### Selection of films that contain magnesium by ionisation energy

For 13 films that contain magnesium, the ionisation energy is calculated successively with HISS in the unnamed plane-wave code until one is found with a value of 7.25 eV, within 0.10 eV. The crystal structures used in these calculations had previously been relaxed with HSE06. Previous calculations have established the band gap of each candidate, and these values are summarized in the table.

<table>
<tr><th>candidate</th><th>crystal structure</th><th>film</th><th>band gap (eV)</th></tr>
<tr><td>MgHgTe2(110)</td><td>I-42d</td><td>6.8 Å</td><td>2.534</td></tr>
<tr><td>Mg2CdSeS2(010)</td><td>Cmc2_1</td><td>7.1 Å</td><td>3.943</td></tr>
<tr><td>La2MgHfO6(11-20)</td><td>R-3</td><td>11.4 Å</td><td>5.810</td></tr>
<tr><td>MgNiO3(0001)</td><td>R-3</td><td>4.5 Å</td><td>4.034</td></tr>
<tr><td>MgZn2P2(11-20)</td><td>P-3m1</td><td>5.9 Å</td><td>1.511</td></tr>
<tr><td>Sr2MgSb2(100)</td><td>Cmc2_1</td><td>7.1 Å</td><td>0.885</td></tr>
<tr><td>MgSiO3(110)</td><td>Cmcm</td><td>7.7 Å</td><td>5.419</td></tr>
<tr><td>Mg2ZnCdSe4(100)</td><td>I-42m</td><td>11.8 Å</td><td>1.848</td></tr>
<tr><td>La2MgMnO6(11-20)</td><td>R-3</td><td>8.2 Å</td><td>3.709</td></tr>
<tr><td>MgTiO3(11-20)</td><td>R3c</td><td>5.1 Å</td><td>5.821</td></tr>
<tr><td>SrMg2As2(11-20)</td><td>P-3m1</td><td>17.6 Å</td><td>2.256</td></tr>
<tr><td>Mg2V2O7(110)</td><td>C2/m</td><td>5.0 Å</td><td>5.316</td></tr>
<tr><td>Mg2CdHgTe4(11-20)</td><td>P3m1</td><td>9.2 Å</td><td>2.635</td></tr>
</table>

Prior results for films that contain magnesium suggest that the ionisation energy is mostly higher where the band gap is larger, and the search makes use of this relation.

1. The search begins with SrMg2As2(11-20), for which the calculation gives 4.82 eV.
2. This result is too low, so a crystal with a larger band gap is taken next: Mg2V2O7(110), whose band gap is 5.316 eV. It gives 9.32 eV.
3. The last two results, taken along a straight line, suggest a band gap near 3.908 eV. Among those not yet calculated, Mg2CdSeS2(010) comes closest at 3.943 eV. Its result is 7.21 eV.

The value lies within the tolerance of the target, and the crystal sought has been identified after three runs.